Calculations with PBEsol+D3(BJ) in SIESTA are used to find the share of Sb replaced by As at which GaIn4Sb5 (Imm2) attains a lattice parameter b of 21.6710 Å, to within 0.0700 Å. Calculations are available only at the settings 0, 40, 60, 80 and 100 %.

The search begins at 0 %, where the result is 22.6332 Å.
The value from the first run, made at the end of the available range, is too high. The search accordingly moves to the settings that remain on one side, beginning with 60 %, which gives 21.6844 Å.
The result therefore matches the target of 21.6710 Å within the tolerance, and no further runs are needed.